Target: a mean nearest-neighbour distance of 1.8803 Å for W2SiGeO8 (Pmmm), within 0.0004 Å. To get there, the shear strain between [001] and [100] is changed and each run is calculated in CP2K 2026.2 with rev-vdW-DF2. Calculations are limited to 0, +2.25, +4.5 and +6.75 %.

Run 1, at 0 %, yields 1.8866 Å.
First run used the outermost setting, and the value was too high. That leaves settings on one side only. Next: +2.25 %, which gives 1.8833 Å.
A straight line through the last two runs reaches the target at about +4.3 %. The nearest available setting is +4.5 %, which gives 1.8803 Å.
Result accepted: +4.5 % gives 1.8803 Å, close enough to 1.8803 Å, after three runs.